### Identifying a crystal with a specified formation energy among crystals that contain strontium

Among 14 crystals that contain strontium, we searched for one with a formation energy of -2.70 eV/atom to within 0.10 eV/atom. Each candidate was calculated in turn with PBE as implemented in VASP. Previous calculations give the mean nearest-neighbour distance of all candidates. They are summarised in the table that follows.

| candidate | structure | mean nearest-neighbour distance (Å) |
|---|---|---|
| Sr2LiReO6 | Fm-3m | 2.0982 |
| SrZr2PbO6 | P4/mmm | 2.2584 |
| BaSr2CdFe2O6 | Cm | 2.1250 |
| BaSrAs | I4/mmm | 3.2237 |
| Sr2LaTaO6 | P4/mmm | 2.2642 |
| Sr2Hf2Pb2Bi | Cc | 3.0571 |
| KSrAl7Ge | P4mm | 2.8074 |
| BaSrTi2O6 | I4mm | 2.0810 |
| SrMgBr4 | R-3m | 2.8495 |
| Sr2BiH | P4/mmm | 2.8707 |
| SrNbCrSnO6 | F-43m | 2.1467 |
| BaSrTi2Se6 | P4/mmm | 2.7286 |
| Ba2SrHfTi2O9 | P3m1 | 2.1499 |
| Sr2NiIrO6 | I4/m | 2.0943 |

Earlier results for crystals that contain strontium show that those with a larger mean nearest-neighbour distance mostly have a higher formation energy. This trend guides the choice of candidates.

1. BaSrAs was calculated first and gave a formation energy of -0.80 eV/atom.
2. Since the value was above the target, we chose a crystal with a smaller mean nearest-neighbour distance. The choice was Sr2LaTaO6, at 2.2642 Å, which gave -2.77 eV/atom.

It is therefore the crystal that was looked for. The search required two runs.